Finding the strain along [100] under uniaxial stress that gives TaSiGe (Fdd2) the right volume per atom

To settle which strain along [100] under uniaxial stress yields a volume per atom of 15.419 Å³ for TaSiGe (Fdd2), within 0.009 Å³, a series of r2SCAN calculations was run in VASP. Because runs can only be performed at 0, +0.5, +1 and +1.5 %, the question comes down to choosing among these settings.

The search begins at 0 %, where the result is 15.401 Å³.

It is known that stretching a crystal usually gives it more volume. Since the value found so far is too low, the search shifts accordingly to +0.5 %, where the result is 15.444 Å³.

The search closes without a match. The target of 15.419 Å³ lies between the results for 0 % and +0.5 %, two adjacent settings, but both miss by more than the tolerance allows. Of the pair, 0 % comes nearest with 15.401 Å³. Interpolating linearly between them puts the target at about +0.21 %.